Which pressure gives Si3Ge3N8 (Cc) the wanted mean nearest-neighbour distance

This entry records a search over pressure for Si3Ge3N8 (Cc). The target is a mean nearest-neighbour distance of 1.740 Å, within 0.002 Å, and each run is an r2SCAN calculation in VASP. The available runs cover 0, 5, 10 and 20 GPa and nothing in between.

The first run, at 0 GPa, gives 1.750 Å.

At this point the value was too high, and it is known that pressure usually brings the atoms closer together. Following that, I tried 5 GPa, which gave 1.739 Å. This result meets the target within the tolerance, and two runs were enough.